Target: an effective hole mass of 4.20 mₑ, within 0.10 mₑ, among 10 crystals of four elements. Candidates are calculated sequentially with r2SCAN in the unnamed plane-wave code. The candidates and their band gap, as found in earlier calculations, are as follows.

```
candidate   structure  band gap (eV)
Cd6Te3SeS2       P31m          0.549
Mg2PbSe2S       P-3m1          1.390
Al6SbAs3P2         Cm          1.804
YSc3InN5         I4mm          0.567
GaIn2AsP2          Cm          0.848
Al5AsP3N          R3m          0.407
Cd2GeSnO6          R3          1.636
SiGeSn2O8       I-4m2          2.517
YScAl2O6        I-42m          3.476
MgInPO5        P2_1/c          3.537
```

Earlier results for crystals of four elements show that those with a larger band gap mostly have a larger effective hole mass, and this guides the choice of the next candidate.

The calculation for Al6SbAs3P2, the first candidate, yields an effective hole mass of 0.33 mₑ. The last result is short of the target, so the search moves to MgInPO5, which has a larger band gap (3.537 eV). It returns 4.20 mₑ. The value is close enough to 4.20 mₑ, so this is the crystal required.